Which of 10 crystals that contain nitrogen has a maximum zone-centre phonon frequency without LO shift of 728.2 cm⁻¹, within 10.0 cm⁻¹? We calculated the maximum zone-centre phonon frequency without LO shift with PBEsol in the unnamed code, one candidate at a time.

As a starting point, the table below lists the mean nearest-neighbour distance of each candidate as obtained in earlier calculations.

```
candidate  structure  mean nearest-neighbour distance (Å)
CrMoCN         P-6m2                                 2.06
ScAl2InN4      P-42m                                 1.97
HfTi2MoN4       P4mm                                 2.09
Hf2GeN4       P2_1/m                                 1.94
HfTaN2         P-6m2                                 2.21
Zr2TiTaN4     P4/mmm                                 2.22
CaAsCN           R3m                                 1.69
ZrTiN           Cmmm                                 2.14
Al5GaN6         P31m                                 1.90
ZrHfTiN3        Imm2                                 2.19
```

Earlier results for crystals that contain nitrogen show that those with a larger mean nearest-neighbour distance mostly have a lower maximum zone-centre phonon frequency without LO shift. This trend was used to guide the choice among the candidates.

The first candidate, Zr2TiTaN4, gives a maximum zone-centre phonon frequency without LO shift of 571.8 cm⁻¹. As the result falls short of the target, we turned to a crystal with a smaller mean nearest-neighbour distance, namely ZrTiN (2.14 Å), which yields 595.1 cm⁻¹. Since the result is too low, HfTi2MoN4, whose mean nearest-neighbour distance is smaller at 2.09 Å, was calculated next, giving 622.4 cm⁻¹. Fitting a straight line to the last two points, the target corresponds to a mean nearest-neighbour distance near 1.90 Å. Al5GaN6, at 1.90 Å, is the nearest candidate left and yields 719.2 cm⁻¹. The result lies within the tolerance, and this crystal is therefore the one sought.